### Searching crystals of two elements for a chosen density

Which of 11 crystals of two elements has a density of 6.43 g/cm³, within 0.30 g/cm³? To find out, we calculate the density with LDA in VASP, one candidate at a time. The mean atomic mass of every candidate is already known:

| candidate | structure | mean atomic mass (u) |
|---|---|---|
| Mo3Si | Pm-3n | 79.0 |
| La5Mg | P-62m | 119.8 |
| WSe2 | P6_3/mmc | 113.9 |
| MgC2 | P4_2/mnm | 16.1 |
| CoO | zinc blende | 37.5 |
| HfGe | CsCl type | 125.6 |
| TiSi16 | P1 | 29.2 |
| TlBr | rock salt | 142.1 |
| HfZn2 | cubic Laves | 103.1 |
| YbB2 | P6/mmm | 64.9 |
| FeAs | rock salt | 65.4 |

Among crystals of two elements, a higher mean atomic mass has mostly gone together with a higher density in earlier results. That helps decide which candidate to try.

We start with YbB2, which comes out at 9.85 g/cm³. That is too high, so the next pick has a lower mean atomic mass: MgC2, at 16.1 u. It gives 2.20 g/cm³. Drawing a straight line through the last two points suggests a mean atomic mass of roughly 43.1 u. The nearest remaining candidate is CoO (37.5 u), which gives 6.33 g/cm³. With this result, the search is over: this is the crystal we wanted, found after three runs.